This search targets a volume per atom of 20.3 Å³, within 0.6 Å³, among 15 crystals that contain arsenic. Each candidate is calculated separately with HSE06 in the unnamed plane-wave code.

The table lists each candidate with its known mean atomic mass.

| candidate | mean atomic mass (u) |
|---|---|
| Ba2ZnAsN (P2_1/m) | 85.8 |
| Ga2In2Sb3As (Pmm2) | 101.2 |
| Al4In2Sb4AsP (Cm) | 77.5 |
| Al5Ga3As4N4 (Cm) | 43.7 |
| SiPbAs2 (I-42d) | 96.3 |
| GaCdAsS (R3m) | 72.3 |
| Al2In3As5 (R3m) | 77.3 |
| TaMoAs4 (P2/m) | 96.1 |
| Al2AsP (P-4m2) | 40.0 |
| BAs (wurtzite) | 42.9 |
| MgZnGe2As4 (I-4) | 66.8 |
| ZnCdSi2As4 (I-4) | 66.7 |
| Ga2AsP (P2_1/m) | 61.3 |
| SrBiAsO6 (P312) | 51.9 |
| Ga3AuAs2Se2 (P-4m2) | 89.2 |

For crystals that contain arsenic, a larger volume per atom has mostly been found together with a higher mean atomic mass, and the selection relies on this.

The search begins with GaCdAsS. Its calculated volume per atom is 24.1 Å³.

Too high: the next candidate needs a lower mean atomic mass. SrBiAsO6, at 51.9 u, yields 14.1 Å³.

A linear estimate from the last two results places the target near a mean atomic mass of 64.5 u. The closest remaining candidate, ZnCdSi2As4 at 66.7 u, yields 22.8 Å³.

The last two results, joined by a straight line, point to a mean atomic mass of roughly 62.4 u. Ga2AsP, with 61.3 u, is nearest among those left and returns 21.9 Å³.

Within the candidate set, the search yields no hit. The expected mean atomic mass of the wanted crystal, inferred from the results and the guiding rule, lies between 51.9 u and 61.3 u. No untried candidate falls in this range. The closest computed value is 21.9 Å³, for Ga2AsP.